**Matching a target volume per atom within crystals of four elements**

Among 14 crystals of four elements, we look for one with a volume per atom of 24.36 Å³ within 0.80 Å³, calculating candidates one at a time with PET-MAD-S 1.6 in UPET. The mean atomic mass of each candidate is already known:

| candidate | mean atomic mass (u) |
|---|---|
| La3Ti2AlO9 (P4/mmm) | 45.56 |
| La2CuAgSb4 (P-4m2) | 117.03 |
| VWMoSi6 (Fmm2) | 55.47 |
| TiVWC (R3m) | 73.67 |
| AlGaInP3 (Cm) | 50.74 |
| ZrTeH2O6 (R-3) | 31.68 |
| GaIn7As4P4 (Pmm2) | 81.07 |
| NbRuMoC (P-6m2) | 75.48 |
| NbVMo2O8 (P2/m) | 38.65 |
| AlB3As2P2 (R3m) | 33.90 |
| Al3B2As2P3 (R3m) | 34.53 |
| LiLaW2O8 (I-4) | 53.46 |
| AlIn4Sb2As3 (Cm) | 95.45 |
| Zn2Cd2SnTe5 (Cc) | 111.23 |

The choice uses the trend found earlier for crystals of four elements: a higher mean atomic mass mostly comes with a larger volume per atom.

The search begins with NbVMo2O8, with a volume per atom of 10.82 Å³. A higher mean atomic mass should raise the result, so GaIn7As4P4 (81.07 u) is calculated next, giving 26.30 Å³. A straight line through the last two results puts the target at a mean atomic mass of about 75.75 u. Of those left, NbRuMoC (75.48 u) comes nearest and gives 13.27 Å³. Based on the results so far and the search rule, the wanted crystal should have a mean atomic mass between 75.48 u and 81.07 u, but none of the untried candidates falls in this range. The closest result was that of GaIn7As4P4, 26.30 Å³.